## Target density of Al (fcc): scan over share of Al replaced by Cu

Calculations with PBEsol in VASP were run for Al (fcc) to find the share of Al replaced by Cu giving a density of 8.24 g/cm³, within 0.40 g/cm³. Calculations were possible only at 0, 25, 50, 75 and 100 %, so the search was restricted to these settings.

The search began with a run at 25 % and a result of 4.07 g/cm³.

Because the value was too low and one run could not tell the direction, the next run was placed at 50 %. It gave 5.78 g/cm³.

Drawing a straight line through the last two results gave about 86 % for the target. The run at 75 %, the nearest possible setting, gave 7.52 g/cm³.

Since the last step had not gone far enough, the next run was at 100 %. The result was 9.29 g/cm³.

The search ended without a match. Between 75 % and 100 %, which are neighbours among the available settings, the result crossed 8.24 g/cm³, yet neither value was close enough. Of the two, 75 % was closer with 7.52 g/cm³. Interpolating linearly gave an estimate of about 85 %.

All runs made so far are collected in the following table in the order they were carried out.

```
share replaced (%)  density (g/cm³)
25                             4.07
50                             5.78
75                             7.52
100                            9.29
```